### The Debye temperature of crystals that contain calcium and the search for a match

This search runs through 11 crystals that contain calcium, one calculation at a time, until one has a Debye temperature of 293.8 K, within 10.0 K. All calculations use CHGNet 0.3.0 in the chgnet package. For each of the candidates, the mean nearest-neighbour distance is known from previous calculations:

```
candidate,structure,mean nearest-neighbour distance (Å)
CaPd5,P6/mmm,2.7668
SrCaAl2O6,P4/mmm,2.0509
Ca2ScVO6,P2_1/c,2.0113
Ca2TiGeO6,P4/mmm,2.0548
Ca3TiCoO6,R-3c,2.0917
CaCu5,P6/mmm,2.5697
CaNi5,P6/mmm,2.4901
Ca2Fe2BrClO4,Cm,2.2233
Ca3PbO,Pm-3m,2.6489
Ca6Ti2CoNiO12,R32,2.0889
CaSnO3,cubic perovskite,2.2018
```

The choice of candidates is guided by what earlier results show for crystals that contain calcium: a larger mean nearest-neighbour distance usually comes with a lower Debye temperature.

The calculation for Ca2TiGeO6, the first candidate, gives 696.7 K. The last result lies above the target, which calls for a larger mean nearest-neighbour distance. The candidate Ca3PbO, at 2.6489 Å, yields 231.6 K. Joining the last two results with a straight line points to a mean nearest-neighbour distance near 2.5694 Å. The closest remaining candidate is CaCu5, at 2.5697 Å, which yields 296.7 K. The value now falls within the accepted range around the target, so this is the crystal the search was after.